Among 9 crystals that contain silicon, we look for an effective hole mass of 0.192 mₑ within 0.030 mₑ, computing each candidate with r2SCAN in the unnamed plane-wave code.

Before the search starts, we list the band gap of each candidate from earlier calculations.

| candidate | band gap (eV) |
|---|---|
| Si5PbN8 (R-3m) | 1.48 |
| Si13Ge (R3) | 0.76 |
| Si2SnC (Pmn2_1) | 0.48 |
| SiC (wurtzite) | 2.65 |
| ZrSi7C8 (Pm) | 1.91 |
| Si11Sn (R3) | 0.57 |
| LuInSi2O7 (C2) | 4.23 |
| Si4SnC5 (I-4m2) | 1.44 |
| Si13C (R3) | 0.89 |

Earlier results for crystals that contain silicon show that those with a larger band gap mostly have a larger effective hole mass. This guides the choice of the next candidate.

1. The first candidate is Si4SnC5, and its effective hole mass comes out as 0.516 mₑ.
2. Too high. Next comes Si13Ge, with a smaller band gap of 0.76 eV. We obtain 0.213 mₑ.

The result lies within the tolerance. We take this crystal as the answer and end the search.